The goal is a minimum direct gap of 3.274 eV, within 0.200 eV. The candidates are 10 crystals that contain carbon. We calculate them one after the other with LAK, using VASP 6.6.1. We did not relax the structures with the same method. The relaxation was done before, with PBEsol. Below is the mean atomic mass of each candidate. These values are already known.

| candidate | mean atomic mass (u) |
|---|---|
| NaC (I4_1/acd) | 17.50 |
| Si5CN8 (I-4) | 18.89 |
| VAlC2 (R3m) | 25.49 |
| SiCO4 (C2) | 17.35 |
| Si5SnC6 (P3m1) | 27.60 |
| GeC (zinc blende) | 42.32 |
| ZrSi5Ge5C (Cm) | 50.57 |
| VInC2 (R3m) | 47.45 |
| Si7GeC8 (P3m1) | 22.83 |
| Sr6TeCN2 (P4/mmm) | 69.33 |

For crystals that contain carbon, earlier results show that a higher mean atomic mass mostly goes with a smaller minimum direct gap. We use this to pick the next candidate.

Candidate 1 is Sr6TeCN2. We get a minimum direct gap of 0.363 eV.

This is too low. So we pick a crystal with a lower mean atomic mass: VInC2, with 47.45 u. It gives 1.486 eV.

The value is below the target. So the next crystal should have a lower mean atomic mass. Si5SnC6 has 27.60 u, and it gives 3.298 eV.

This value is close enough to 3.274 eV. We have found our crystal.